**A screen of crystals of space group C2/m that contain oxygen by maximum zone-centre phonon frequency without LO shift**

Which of 8 crystals of space group C2/m that contain oxygen had a maximum zone-centre phonon frequency without LO shift of 733.41 cm⁻¹, within 10.00 cm⁻¹? The maximum zone-centre phonon frequency without LO shift was calculated for one candidate at a time with MACE-MPA-0 in MACE 0.3.16. For each candidate, the mean nearest-neighbour distance was known from previous calculations. These values are collected in the following table.

| candidate | mean nearest-neighbour distance (Å) |
|---|---|
| Y2Ta2O9 | 1.99 |
| CuSnO3 | 1.96 |
| Zr3GeO8 | 2.01 |
| Sr2HfSnO6 | 2.17 |
| Lu4TiSe4O4 | 2.31 |
| TiRuSb2O6 | 2.02 |
| Sc2Ga2SiO8 | 1.86 |
| Ba2Sn3O8 | 2.17 |

The choice of candidates drew on a pattern seen earlier in crystals of space group C2/m that contain oxygen: where the mean nearest-neighbour distance was larger, the maximum zone-centre phonon frequency without LO shift was mostly lower.

The search began with Lu4TiSe4O4, which gave 544.34 cm⁻¹. Since the value was below the target, Sr2HfSnO6 was tried next, with a smaller mean nearest-neighbour distance of 2.17 Å. The result was 734.14 cm⁻¹. This crystal met the target, and the search ended there.